**Maximum zone-centre vibration frequency of NiO (R-3m) as a function of strain along [0001] under uniaxial stress**

We want to know the strain along [0001] under uniaxial stress at which NiO (R-3m) has a maximum zone-centre vibration frequency of 718.6 cm⁻¹, to within 1.0 cm⁻¹. The runs below were done with rigid-ion Morse in LAMMPS. Calculations are available only at the following settings: -1.6, -0.8, 0, +0.8 and +1.6 %.

The search begins with a run at 0 %. The result is 722.5 cm⁻¹. That is too high, and one run alone does not show which way to go, so a second run is made at -0.8 %. It gives 728.3 cm⁻¹. From a linear estimate based on the last two runs, the target should lie at about +0.54 %. Running at +0.8 %, the closest available setting, gives 716.4 cm⁻¹. Neither 0 % nor +0.8 %, which are adjacent settings, gives a result within the tolerance, although 718.6 cm⁻¹ falls between their results. Of the two, +0.8 % is closer, with 716.4 cm⁻¹. A linear estimate places the crossing at about +0.51 %.

The table below lists every run described above, in the order in which it was made.

| strain (%) | max. vibration at Γ (cm⁻¹) |
|---|---|
| 0 | 722.5 |
| -0.8 | 728.3 |
| 0.8 | 716.4 |